**The biaxial strain in the (100) plane at which Ga6AsP5 (Pmm2) reaches a chosen band gap**

The question was at which biaxial strain in the (100) plane the band gap of Ga6AsP5 (Pmm2) comes to 1.092 eV, within 0.020 eV. I answered it by calculations with PBE in ABINIT. Only the settings -0.8, 0, +0.8 and +1.6 % can be run, and no values in between.

The first run, at 0 %, gave 1.246 eV.

This value is too high. As one run does not show which way to go, I tried +1.6 % next, which gave 0.934 eV.

On a straight line through the two latest runs, the target falls at about +0.79 %. The run at +0.8 %, the closest available, gave 1.095 eV.

As this is within the tolerance, no further runs were needed. The search took three runs in total.

For completeness, the table below gives every run, in the order in which it was carried out.

| strain (%) | band gap (eV) |
|---|---|
| 0 | 1.246 |
| 1.6 | 0.934 |
| 0.8 | 1.095 |